### Screening point defects in crystals that contain platinum by change in volume per atom

Among 11 point defects in crystals that contain platinum, which one reaches a change in volume per atom of -3.65 %, to within 0.20 %? Candidates are calculated one by one with optB88-vdW in CP2K.

The following table shows the distance to the site's neighbours of the candidates, as obtained in earlier calculations.

```
candidate    crystal structure                                                              defect  mean distance to neighbours (Å)
PtS2                 CdI2 type                                                            8.33% Sb                           2.6645
PtSnSe4                   P2/m                                          In-doped, cell of 24 atoms                           2.7844
AlPt3               Cu3Au type                                          Pb-doped, cell of 32 atoms                           2.9032
PtSi                      Pnma                                                              25% Ag                           2.7856
Pt4Se7S                     Pm                                                            14.3% As                           2.5473
PtSnS4                   P-3m1  Sb-doped, +2% biaxial strain in the (0001) plane, cell of 24 atoms                           2.6717
Pd4Pt2Si3                 Amm2                                                            16.7% Sb                           2.6972
Ni4Pt3SiGe3               P3m1                                                            11.1% Sb                           2.6789
NiPtSi2                   P4mm                                                              25% Au                           2.5673
PtSn2Se5S                 P3m1                                          As-doped, cell of 36 atoms                           2.5753
PtSeS                     P3m1                                                               25% P                           2.4096
```

For point defects in crystals that contain platinum, earlier results suggest that a larger distance to the site's neighbours mostly goes with a larger change in volume per atom, and the choice of candidates follows this.

I start with Pd4Pt2Si3 with 16.7% Sb, which gives 5.65 %.

Too high, so I pick Pt4Se7S with 14.3% As, whose distance to the site's neighbours is smaller at 2.5473 Å. Its result is -3.73 %.

With this, the crystal that meets the target of -3.65 % is found, and the search ends.